Identifying a crystal with a chosen estimated Vickers hardness among crystals of four elements

This search targets an estimated Vickers hardness of 5.20 GPa, within 0.10 GPa, among 15 crystals of four elements. Each candidate is calculated separately with SevenNet-0+D3(BJ) in SevenNet. Earlier calculations give the bulk modulus of each candidate:

| candidate | structure | bulk modulus (GPa) |
|---|---|---|
| AlGa3B2P6 | Pm | 94.4 |
| AlGaInN3 | Cc | 175.8 |
| AlGaIn2Sb4 | R3m | 44.7 |
| Al2Ga2InP5 | Imm2 | 81.8 |
| Al4GaSb2P3 | R3m | 66.2 |
| AlIn2PN2 | Cm | 95.1 |
| GaIn4Sb3As2 | Cm | 45.2 |
| AlGa4As4P | R3m | 69.3 |
| AlGa3In2P6 | P3m1 | 74.9 |
| AlGa3In2Sb6 | P3m1 | 45.1 |
| Al3GaB2P6 | Pm | 100.1 |
| AlGa3Sb2As2 | P3m1 | 55.0 |
| AlGaInP3 | Cm | 80.9 |
| AlGaSbAs | P3m1 | 56.1 |
| AlIn2AsN2 | Cm | 85.1 |

Among crystals of four elements, previous calculations indicate that those with a higher bulk modulus tend to have a higher estimated Vickers hardness. The search uses this trend.

We start with AlGaInP3, which gives 4.46 GPa.

Since the value lies below the target, we choose AlGa3B2P6, a crystal with a higher bulk modulus (94.4 GPa). It returns 5.17 GPa.

With the target of 5.20 GPa met, this crystal is the one sought, found after two runs.